# Which strain along [1-100] under uniaxial stress brings Ti2Sn2SeS7 (P3m1) to the target volume per atom?

Using PBE+D3(BJ) in VASP, we look for the strain along [1-100] under uniaxial stress at which Ti2Sn2SeS7 (P3m1) has a volume per atom of 21.098 Å³, give or take 0.020 Å³. The settings we can compute are limited to -1.6, -0.8, 0, +0.8 and +1.6 %.

Our first run is at 0 % and gives 20.961 Å³.

The value so far is too low. Since stretching a crystal usually gives it more volume, the next setting to try is +1.6 %, which gave 21.142 Å³.

The results at 0 % and +1.6 % bracket the target. We pick +0.8 %, between the two, and get 21.051 Å³.

The target of 21.098 Å³ lies between the results for +0.8 % and +1.6 %, which are neighbouring settings, but neither is within the tolerance. The closer one is +1.6 %, with 21.142 Å³. A straight line between the two results reaches the target at about +1.21 %.